The question for this entry: which of 11 crystals that contain selenium has a band gap of 0.76 eV, within 0.03 eV? We calculate the band gap with G0W0@LDA in ABINIT 10.8.3, one candidate at a time. We did not relax the structures again here. They come from an earlier relaxation with rev-vdW-DF2. The table below lists the mean atomic mass of each candidate, which is already known.

| candidate | structure | mean atomic mass (u) |
|---|---|---|
| PbSe | P6_3/mmc | 143 |
| ZrSe2 | CdI2 type | 83 |
| SnSe2 | CdI2 type | 92 |
| HfSnSeS3 | P3m1 | 79 |
| HfSe2 | CdI2 type | 112 |
| ZrSnSe2S2 | P3m1 | 72 |
| SnPbSeS | P3m1 | 109 |
| BePbSeS | P3m1 | 82 |
| HfSnSe2S2 | P3m1 | 87 |
| WSe2 | P6_3/mmc | 114 |
| WMoSe4 | P-6m2 | 99 |

A useful guide for crystals that contain selenium: in earlier results, a higher mean atomic mass mostly came with a larger band gap. We choose candidates with this in mind. We begin with ZrSe2 and obtain 0.58 eV. The result is below the target. We move to a higher mean atomic mass and pick WMoSe4 (99 u), which gives 1.25 eV. From the two latest results, a straight line gives a mean atomic mass of roughly 87 u. Among those left, HfSnSe2S2 is nearest with 87 u, and its result is 0.52 eV. A straight line through the last two results puts the target at a mean atomic mass of about 91 u. Of the candidates left, SnSe2 comes nearest (92 u), and it gives 0.78 eV. This is close enough to the target of 0.76 eV, and the search ends with this crystal after four runs.